Finding a crystal with a chosen volume per atom among crystals that contain indium

This search covers 9 crystals that contain indium. The target is a volume per atom of 24.1 Å³, within 0.6 Å³, calculated with PBEsol in GPAW 26.7.0 for one candidate at a time. Each candidate's mean atomic mass is known beforehand and given in the table.

| candidate | mean atomic mass (u) |
|---|---|
| YSc2InO6 (R32) | 39 |
| NaIn3 (Cu3Au type) | 92 |
| GaIn3Sb4 (Amm2) | 113 |
| In2AsP (P3m1) | 84 |
| Al2In3As5 (Imm2) | 77 |
| MnInCl3 (R3m) | 55 |
| YScIn2N4 (P2/m) | 52 |
| InSb (Cmcm) | 118 |
| ZnIn2Se4 (I-42m) | 87 |

Among crystals that contain indium, a higher mean atomic mass has in earlier results mostly gone with a larger volume per atom. The search makes use of this.

For the first candidate, YSc2InO6, the volume per atom is found to be 12.2 Å³. As the value is below the target, In2AsP is tried next, having a higher mean atomic mass (84 u). It yields 26.7 Å³. By a linear estimate from the last two results, the target corresponds to a mean atomic mass of about 76 u. The nearest remaining candidate is Al2In3As5, at 77 u. It gives 25.9 Å³. A linear estimate places the target at a mean atomic mass of about 61 u. Among the remaining candidates, MnInCl3 is nearest with 55 u, and its result is 24.5 Å³. This crystal fulfils the requirement. No further candidates are examined.